Setting pressure to obtain a target mean nearest-neighbour distance for Na2SnPbO4 (P-6m2)

Runs with PBE in VASP were made to find the pressure at which Na2SnPbO4 (P-6m2) had a mean nearest-neighbour distance of 2.143 Å, within 0.003 Å. Calculations could be carried out only at 0, 2.5, 5 and 10 GPa.

A first calculation was made at 0 GPa. The result was 2.195 Å.
The current value was too high, and pressure usually brings the atoms closer together. Accordingly, 2.5 GPa was chosen as the next setting. Its run gave 2.181 Å.
A linear estimate from the last two runs put the target at about 9.3 GPa, so the next run was made at the nearest available setting, 10 GPa. It gave 2.144 Å.
With 2.144 Å at 10 GPa, the target was met. In total, three runs were made.